Candidate search for a given band gap among crystals of three elements

Among 15 crystals of three elements, one with a band gap of 4.9 eV ± 0.2 eV is sought. Each candidate is calculated in turn, using HSE06@PBE in GPAW. All crystal structures come from a prior relaxation with PBEsol.

For each candidate the mean atomic mass is known in advance:

```
candidate          mean atomic mass (u)
MgZn3Te4 (P6_3mc)                 91.36
TaO2F (P4/mmm)                    57.99
Cs2SiF6 (Fm-3m)                   45.32
MgCd2Te3 (I-4m2)                 105.32
ZrSnC2 (P-4m2)                    58.49
HfSnO4 (P2_12_12)                 60.20
MgZnTe2 (R3m)                     86.22
Ca4As2O (I4/mmm)                  46.59
Li8SiO6 (P6_3cm)                  11.97
LiNbO3 (R3)                       29.57
K2SnBr6 (Fm-3m)                   75.15
NaLi5S3 (Imm2)                    17.10
MgBe2H6 (C222)                     5.38
Ca2In2O5 (Ima2)                   43.31
ZrHfO4 (P2_1/c)                   55.62
```

Among crystals of three elements, a higher mean atomic mass mostly goes with a smaller band gap, according to earlier results. The search uses this. Candidate 1, Cs2SiF6: band gap 9.5 eV. A candidate with a higher mean atomic mass should bring the value down. The next one is MgCd2Te3, whose mean atomic mass is 105.32 u, and it gives 2.0 eV. Linear estimate: target at mean atomic mass ≈ 82.12 u. The closest remaining candidate, MgZnTe2 at 86.22 u, gives 2.2 eV. The value is too low. ZrHfO4, with a lower mean atomic mass of 55.62 u, comes next and gives 5.7 eV. The last two results, joined by a straight line, place the target near a mean atomic mass of 62.61 u. HfSnO4, with 60.20 u, is closest of those left. Result: 4.8 eV. With a target of 4.9 eV, this crystal meets the criterion, and no further crystals are needed.